Objective: one of 10 crystals of four elements with an effective hole mass of 4.3 mₑ, to within 0.1 mₑ. Method: PBE in CP2K, one candidate per run. All structures had been relaxed with PBEsol prior to these calculations.

For each candidate, the band gap is available from earlier calculations and is given in the table below.

| candidate | band gap (eV) |
|---|---|
| Hf2TiSiO8 (I-4m2) | 3.759 |
| ZrSnPb2O6 (Amm2) | 2.259 |
| TiMnPb2O6 (Fm-3m) | 0.628 |
| SrZnH2F2 (Cmmm) | 0.750 |
| Sc6AlInN8 (Cm) | 0.516 |
| Si2GeSn3N8 (C2) | 1.117 |
| AlIn5As2P4 (Cm) | 0.664 |
| Sr2HfPbO6 (Amm2) | 0.991 |
| Sc5Al2InN8 (I-4m2) | 2.418 |
| Na2LiAlH6 (Fm-3m) | 2.712 |

The selection is guided by earlier results for crystals of four elements: in these, band gap and effective hole mass mostly increase together.

1. Initial candidate: Sr2HfPbO6, with 1.9 mₑ.
2. The value falls short of the target. Na2LiAlH6, whose band gap is larger at 2.712 eV, is calculated next. It gives 0.6 mₑ.
3. Contrary to the rule, the result for Na2LiAlH6 is further from the target. Band gap therefore does not fully control the result. To bring the value up toward the target, Hf2TiSiO8 was taken next for its larger band gap of 3.759 eV. The result was 4.3 mₑ.

This crystal meets the criterion. The search ends after three runs.